Data on Mg4ZnHgAs4 (P3m1): strain along [0001] under uniaxial stress and the resulting volume per atom

Runs with HSE06 in VASP are used to find the strain along [0001] under uniaxial stress at which Mg4ZnHgAs4 (P3m1) has a volume per atom of 20.42 Å³, to within 0.03 Å³. Calculations are available only at the following settings: -4.5, -3, -1.5 and 0 %.

The first setting tried is 0 %, and the value there is 20.87 Å³. As the result to date is too high, and because stretching a crystal usually gives it more volume, the search moves to −3 %. This gives 20.51 Å³. That moved towards the target without reaching it, so the search goes further, to −4.5 %, which gives 20.35 Å³. Here the search finishes with no setting inside the tolerance. The results for −4.5 % and −3 %, which sit next to each other among the available settings, bracket the target of 20.42 Å³. The nearest result is that of −4.5 %, 20.35 Å³, and a linear estimate puts the target at about −3.8 %.

The following table gives each of these runs in turn, in the order in which they were carried out.

```
strain (%),volume per atom (Å³)
0,20.87
-3,20.51
-4.5,20.35
```